# Searching films with (001) faces that contain silicon for a wanted work function

I want to find which of 14 films with (001) faces that contain silicon has a work function of 4.256 eV, within 0.030 eV. I calculate the work function for one candidate at a time with PBE in VASP 6.6.1. Earlier calculations give the following mean nearest-neighbour distances for the candidates:

```json
[
  {"candidate": "OsSi(001)", "crystal structure": "P2_13", "film": "12.0 Å", "mean nearest-neighbour distance (Å)": 2.3841},
  {"candidate": "Zr3Ti2Si10(001)", "crystal structure": "–", "film": "9 Å, Ti at the surface", "mean nearest-neighbour distance (Å)": 2.5144},
  {"candidate": "Ta2NbSi6(001)", "crystal structure": "C222", "film": "19.8 Å", "mean nearest-neighbour distance (Å)": 2.5903},
  {"candidate": "PdPtSi2(001)", "crystal structure": "P2_1/m", "film": "18.2 Å", "mean nearest-neighbour distance (Å)": 2.4423},
  {"candidate": "TiSi2(001)", "crystal structure": "Cmcm", "film": "8.9 Å", "mean nearest-neighbour distance (Å)": 2.4790},
  {"candidate": "W2MoSi6(001)", "crystal structure": "C222", "film": "13.3 Å", "mean nearest-neighbour distance (Å)": 2.5109},
  {"candidate": "HfPtSi(001)", "crystal structure": "Pnma", "film": "7.6 Å", "mean nearest-neighbour distance (Å)": 2.5648},
  {"candidate": "Ni2SiGe(001)", "crystal structure": "P2_1", "film": "4.7 Å", "mean nearest-neighbour distance (Å)": 2.3558},
  {"candidate": "CoNiSi2(001)", "crystal structure": "P2_1", "film": "8.9 Å", "mean nearest-neighbour distance (Å)": 2.3130},
  {"candidate": "TiNiSi(001)", "crystal structure": "Pnma", "film": "14.1 Å", "mean nearest-neighbour distance (Å)": 2.3988},
  {"candidate": "CoSi(001)", "crystal structure": "–", "film": "9 Å, Co at the surface", "mean nearest-neighbour distance (Å)": 2.3095},
  {"candidate": "TaSi2(001)", "crystal structure": "Fddd", "film": "6.5 Å", "mean nearest-neighbour distance (Å)": 2.6036},
  {"candidate": "Co2PtIrSi4(001)", "crystal structure": "–", "film": "9 Å, Pt at the surface", "mean nearest-neighbour distance (Å)": 2.3687},
  {"candidate": "IrSi(001)", "crystal structure": "Pnma", "film": "9.5 Å", "mean nearest-neighbour distance (Å)": 2.3970}
]
```

I go by a trend among films with (001) faces that contain silicon: a larger mean nearest-neighbour distance usually comes with a smaller work function. Starting with PdPtSi2(001), I get a work function of 4.677 eV. That is too high, so next is a crystal with a larger mean nearest-neighbour distance: Ta2NbSi6(001), at 2.5903 Å. It gives 4.188 eV. The linear estimate from the last two results is a mean nearest-neighbour distance of about 2.5697 Å. The closest remaining candidate is HfPtSi(001), at 2.5648 Å, which gives 4.072 eV. HfPtSi(001) went the wrong way, contrary to the rule of thumb. Clearly the mean nearest-neighbour distance is not the only factor. To bring the value up I chose W2MoSi6(001), whose mean nearest-neighbour distance of 2.5109 Å is smaller. Its result is 4.267 eV. This is within tolerance, so the search ends here after four runs.